# Finding the pressure that gave ZrHfAl4C5 (R3m) a set volume per atom

The question was at which pressure the volume per atom of ZrHfAl4C5 (R3m) came to 11.44 Å³, within 0.02 Å³. This was answered by PET-OMAD-S calculations in UPET 0.3.1. Runs were possible only at 0, 1.5, 3, 4.5 and 6 GPa.

The series began at 0 GPa, with a result of 11.81 Å³. So far the result was too high. It is known that pressure lowers the volume per atom. On that basis 3 GPa was chosen next. It gave 11.62 Å³.

The last two results, joined by a straight line, put the target near 5.8 GPa. The next run was at 6 GPa, the closest available, and gave 11.45 Å³. The result lay within the tolerance, so the search stopped there.